The aim is to find which of 12 crystals that contain sulfur has a minimum direct gap of 1.32 eV, to within 0.08 eV. The minimum direct gap is calculated with LDA in GPAW, one candidate at a time. The geometries were taken from an earlier relaxation with PBE.

The search is guided by the mean atomic mass, known for all candidates and given below.

```
candidate   structure  mean atomic mass (u)
Mg2SeS            R3m                 39.91
Ge2TeS             Pm                 76.23
HfSiGeS6           P2                 52.40
YGeSbS4         I-4m2                 58.79
ZnCd2S3          Imm2                 64.40
Zr2Pb2Se5S       Amm2                102.38
Ge4SN4O            Cm                 39.46
ZnPb3Se3S         R3m                119.49
Ga2TeS2        I4_1md                 66.23
Al2SeS         Pmn2_1                 41.25
KBiS2            R-3m                 78.05
Cd2PbSe2S       I-4m2                103.67
```

In earlier results for crystals that contain sulfur, a smaller minimum direct gap was mostly found where the mean atomic mass was higher. This relation, limited to crystals that contain sulfur, is used to select candidates. For Zr2Pb2Se5S, the first candidate, the minimum direct gap comes out at 0.20 eV. The result is below the target, which points to a crystal with a lower mean atomic mass. YGeSbS4, whose mean atomic mass is 58.79 u, gives 0.31 eV. Since the result falls short of the target, Ge4SN4O is chosen next for its lower mean atomic mass of 39.46 u. Its value is 2.29 eV. A linear estimate from the last two results places the target at a mean atomic mass of about 48.93 u. The nearest remaining candidate is HfSiGeS6, at 52.40 u, which yields 1.37 eV. The search therefore ends here, after four runs, with this crystal as the answer.